## Fermi velocity as a selection criterion for crystals of space group P3m1

The task is to find, among 15 crystals of space group P3m1, one with a Fermi velocity of 6.08 ×10⁵ m/s ± 0.20 ×10⁵ m/s. The candidates are calculated one after another with PBE in GPAW 26.7.0. The search is guided by the mean atomic mass, which is known for all candidates:

\begin{tabular}{lr}
\hline
candidate & mean atomic mass (u) \\
\hline
YCuTeO & 74.01 \\
TaNbW & 152.57 \\
VMoN2 & 43.73 \\
TaCoRe & 142.03 \\
TiCdSb2 & 100.95 \\
Hg2BiBr & 172.52 \\
InNiAuSn & 122.30 \\
TaWPC & 101.94 \\
HfGeSnC & 95.46 \\
Hg2PBr & 128.01 \\
ZrHfCN & 73.93 \\
VGaGeC & 51.33 \\
TiAl2Ag & 52.43 \\
TiGeSnC & 62.80 \\
HfMoC & 95.48 \\
\hline
\end{tabular}

Among crystals of space group P3m1, earlier results show a common trend: the higher the mean atomic mass, the higher the Fermi velocity, in most cases. This trend directs the search. We start with YCuTeO, which gives 2.77 ×10⁵ m/s. The value is too low. Moving to a higher mean atomic mass, we calculate TaNbW, whose mean atomic mass is 152.57 u, and obtain 4.94 ×10⁵ m/s. The last value is too low. Choosing a higher mean atomic mass leads to Hg2BiBr, with a mean atomic mass of 172.52 u, which gives 6.11 ×10⁵ m/s. Since this value is within the tolerance of the target, the crystal is the one sought, found after three runs.